For GaN (wurtzite), the thickness of a film with (10-10) faces was varied to bring the mean nearest-neighbour distance to 1.895 Å, within 0.003 Å. Each run was a MACE-MPA-0+D3(BJ) calculation in MACE. Because runs were possible at 5.5, 8.3, 11 and 13.8 Å only, the search was restricted to this set of settings.

A first run was made at 8.3 Å. It gave 1.880 Å. The value was below the target. Since one run could not show the direction, a second run was made at 13.8 Å, which gave 1.907 Å.

The results at 8.3 Å and 13.8 Å were on either side of the target, so a run was made at 11 Å in between. It gave 1.897 Å. As this was close enough to 1.895 Å, the search was finished.